A step-by-step search among crystals that contain cadmium for a target band gap

In this example we search among 14 crystals that contain cadmium. The goal is a band gap of 2.792 eV, within 0.100 eV. We run LDA calculations in SIESTA 5.4.2, one candidate after another. The structures used here were not relaxed with the same method. They were relaxed beforehand with r2SCAN.

Here are the candidates with their mean atomic mass. These values are known in advance.

```
candidate                  mean atomic mass (u)
CdAl2O4 (spinel)                          32.91
MgCdSi2As4 (I-4)                          61.57
CdHgTeSe (R3m)                           129.89
Cd3As2 (Pn-3m)                            97.41
Cd2HgF6 (P-3m1)                           59.93
Zn2Cd2SeS3 (P3m1)                         66.34
Nb2Cd3As4 (P-43m)                         91.41
Cd3P2 (Pn-3m)                             79.84
Cd2Pb3Se5 (C2/m)                         124.13
KCdF3 (cubic perovskite)                  41.70
AlGaCdSe4 (I-4)                           75.00
ZrCdO3 (cubic perovskite)                 50.33
Cd3Bi2 (Pn-3m)                           151.04
Cd4TeSeS2 (Pmm2)                          90.04
```

We can use earlier results for crystals that contain cadmium. In these, a higher mean atomic mass usually comes with a smaller band gap. So the mean atomic mass helps us choose. The search starts at Zn2Cd2SeS3. There the band gap is 1.145 eV. This falls short of the target. Next we look for a lower mean atomic mass. We take CdAl2O4, whose mean atomic mass is 32.91 u. It yields 2.768 eV. That is a match. The crystal meets the target of 2.792 eV, and the search ends after two runs.